Here we search for the strain along [11-20] under uniaxial stress that gives Ga4In2SbAs5 (P3m1) a density of 5.39 g/cm³, with a tolerance of 0.01 g/cm³, by running r2SCAN calculations in GPAW 26.7.0. Runs are available at -2, -1, 0, +1 and +2 % and at no other settings.

Starting at 0 %, the calculation returns 5.41 g/cm³.

The result is too high, and stretching a crystal usually lowers its density. Following that, we choose +2 % for the next run and obtain 5.36 g/cm³.

From a linear estimate through the last two runs we get about +0.8 %, so we run at the nearest available setting, +1 %. It gives 5.39 g/cm³.

That is within the tolerance, and no further runs are needed.